**The volume per atom across crystals of space group P-4m2 that contain tellurium: a search for one value**

The task: find, among 11 crystals of space group P-4m2 that contain tellurium, a crystal whose volume per atom is 29.55 Å³, within 0.50 Å³. Each candidate gets its own PET-OMAD-S+D3(BJ) calculation in UPET. Below we list the mean atomic mass of the candidates, known beforehand.

```
candidate,mean atomic mass (u)
Cd2TeS,96
ZnCdTe2,108
Cd2TeSe,108
Hg2TeS,140
Mg2TeS,52
CdSnTe2,122
Be2TeSe,56
Zn2TeS,73
Zn2TeSe,84
MgCdTe2,98
Be2TeS,44
```

For crystals of space group P-4m2 that contain tellurium, earlier results link a higher mean atomic mass to a larger volume per atom in most cases. We let this steer the search.

1. First we calculate Be2TeSe, which gives a volume per atom of 18.77 Å³.
2. The value is too low. Next comes ZnCdTe2, whose mean atomic mass of 108 u is higher, and it gives 29.86 Å³.

This crystal meets the requirement, and we end the search.